**The strain along [100] under uniaxial stress needed for a target minimum direct gap in Li4BrCl3 (Cmmm)**

We want the strain along [100] under uniaxial stress at which Li4BrCl3 (Cmmm) has a minimum direct gap of 5.461 eV, to within 0.009 eV. To find it we run vdW-DF2 in SIESTA at several settings. Only -3, -2, -1 and 0 % are available as settings for a run.

We start at -1 % and get 5.402 eV.

Too low, but one point says nothing about the direction. A second run at -2 % gives 5.458 eV. That is within the tolerance, so the search ends here.